For NaMnPO4 (Pnma), the task is to find the pressure at which the effective electron mass comes to 0.616 mₑ, give or take 0.030 mₑ. The runs were done with r2SCAN in VASP 6.6.1. Since the calculations can only be done at 0, 3, 6, 9 and 12 GPa, the question really comes down to which of these settings gets closest.

A first run at 0 GPa gives 0.464 mₑ. Starting at an extreme setting has a useful consequence here: the value was too low, so every remaining candidate lies on the same side. The next run used 6 GPa and returned 0.615 mₑ. That is close enough to 0.616 mₑ, so no further runs were needed.